**Screening crystals of two elements by effective electron mass**

Which of 9 crystals of two elements has an effective electron mass of 0.83 mₑ, within 0.02 mₑ? We calculate the effective electron mass for one candidate at a time, using LDA in GPAW with local orbitals. The crystal structures were relaxed with rev-vdW-DF2 before these calculations. Below is the band gap of each candidate. These numbers are from earlier calculations.

<table>
<tr><th>candidate</th><th>structure</th><th>band gap (eV)</th></tr>
<tr><td>PbSe</td><td>Cmcm</td><td>0.645</td></tr>
<tr><td>SnCl2</td><td>Pnma</td><td>2.946</td></tr>
<tr><td>SnBr2</td><td>Pnma</td><td>2.496</td></tr>
<tr><td>GeS</td><td>Cmcm</td><td>0.369</td></tr>
<tr><td>GeS</td><td>Pnma</td><td>0.995</td></tr>
<tr><td>AlN</td><td>P6_3/mmc</td><td>1.785</td></tr>
<tr><td>GaN</td><td>P6_3/mmc</td><td>1.398</td></tr>
<tr><td>SeBr</td><td>Aea2</td><td>0.688</td></tr>
<tr><td>BrF3</td><td>Cmc2_1</td><td>1.790</td></tr>
</table>

The choice was guided by earlier results for crystals of two elements. In that group, those with a larger band gap mostly have a larger effective electron mass.

Our first candidate is PbSe, with a calculated effective electron mass of 0.11 mₑ.

The value is too low, so the next crystal needs a larger band gap. We try SnBr2 (2.496 eV) and get 0.83 mₑ.

This is within the tolerance. So this crystal is the one, found after two runs.